**Matching a target maximum zone-centre phonon frequency without LO shift within a set of crystals of space group I4mm**

Which of 8 crystals of space group I4mm has a maximum zone-centre phonon frequency without LO shift of 127.4 cm⁻¹, within 20.0 cm⁻¹? Candidates are calculated one after another with PET-OMat-S, run in UPET. The mean atomic mass of each candidate is already known and is listed below.

| candidate | mean atomic mass (u) |
|---|---|
| Ti2VW2N5 | 58.44 |
| Fe2Ni2Pt | 84.83 |
| ZrHfTiN3 | 59.93 |
| HgPb2Te2Se | 158.19 |
| AlCuRu | 63.87 |
| Hf2Ti2MoN5 | 61.87 |
| ScVHg | 98.83 |
| VAlMo | 57.96 |

Earlier results for crystals of space group I4mm show that those with a higher mean atomic mass mostly have a lower maximum zone-centre phonon frequency without LO shift. This was used to guide the choice.

For Fe2Ni2Pt, taken first, the maximum zone-centre phonon frequency without LO shift is 270.0 cm⁻¹. To bring the result down, ScVHg is calculated next, with a higher mean atomic mass of 98.83 u. It gives 220.6 cm⁻¹. Since the last value exceeds the target, a candidate with a higher mean atomic mass is chosen. HgPb2Te2Se (158.19 u) gives 116.9 cm⁻¹. This crystal meets the target. The search was completed in three runs.